# Tuning the strain along [110] under uniaxial stress to reach a chosen minimum optical phonon frequency in SnO2 (rutile)

Which strain along [110] under uniaxial stress brings the minimum optical phonon frequency of SnO2 (rutile) to 141.35 cm⁻¹? We accept anything within 0.90 cm⁻¹. To find out, we run HISS in the unnamed code. The catch is that runs exist for -0.8, 0, +0.8 and +1.6 % and for nothing in between.

The first run is at 0 %. It gives 139.32 cm⁻¹. We are below the target. To learn which way to move, we run at +1.6 %. The result is 147.22 cm⁻¹. Between 0 % and +1.6 % the value crosses the target. We try +0.8 % in that range and get 143.62 cm⁻¹. The target 141.35 cm⁻¹ lies between the results for 0 % and +0.8 %. These two are neighbours among the settings. Neither result is within the tolerance. The closest is 0 %, with 139.32 cm⁻¹. A straight line between the two results reaches the target at about +0.38 %.